## Looking through films that contain sulfur for a set value of electron affinity

The question is which of 14 films that contain sulfur has an electron affinity of 5.17 eV, to within 0.07 eV. The electron affinity is calculated for one candidate at a time with PBE in GPAW 26.7.0 with local orbitals. Earlier calculations give the following values of band gap for the candidates.

```
candidate         crystal structure                    film  band gap (eV)
MgCdSeS(11-20)                 P3m1                   4.2 Å          2.859
As2Te2S(010)                   C2/m                   7.7 Å          0.786
GaCuSeS(11-20)                 P3m1                   3.9 Å          1.661
AlAgSeS(010)                     Cc                  12.5 Å          1.674
TiSnS4(110)                    Imma                   5.1 Å          0.778
Hf2SO3(100)                       –  10 Å, S at the surface          1.475
CuInS2(110)                   I-42d                   7.9 Å          0.680
Cd2SeS(11-20)                  P3m1                   6.4 Å          1.868
AlCuS2(110)                   I-42d                   5.7 Å          1.180
MgSnPb4S6(110)                 P2/m                   7.2 Å          1.402
Cd2HgSeS2(11-20)               P3m1                   8.5 Å          1.226
Mg2SeS(11-20)                  P3m1                   8.3 Å          3.038
ScAgS2(11-20)                   R3m                   3.8 Å          1.954
LiGaS2(11-20)                   R3m                   7.2 Å          3.103
```

For films that contain sulfur, earlier data show a smaller electron affinity mostly accompanying a larger band gap. That trend informs which candidate comes next.

1. Starting with Cd2HgSeS2(11-20): 4.54 eV.
2. Too low. Moving to a smaller band gap, we try TiSnS4(110) (0.778 eV), which gives 5.14 eV.

This is the crystal we were looking for, so the search stops here.